# Search for the strain along [100] under uniaxial stress that yields a target density in Ag3Sb (Pmm2)

A target density of 9.791 g/cm³ for Ag3Sb (Pmm2), within 0.004 g/cm³, is approached by varying the strain along [100] under uniaxial stress, with each run computed using PBEsol in VASP. No settings other than -1.6, -0.8, 0, +0.8 and +1.6 % were available for the calculations.

At 0 %, a value of 9.814 g/cm³ is obtained. The current value was too high. Given that stretching a crystal usually lowers its density, a run at +1.6 % was carried out, and 9.777 g/cm³ was found. From a straight line through the two most recent results, the target is expected at about +0.99 %. At +0.8 %, the nearest available setting, 9.794 g/cm³ is obtained. This result is within the tolerance, so the search was concluded.

All runs described above are listed in the table below in the order in which they were performed.

```
strain (%),density (g/cm³)
0,9.814
1.6,9.777
0.8,9.794
```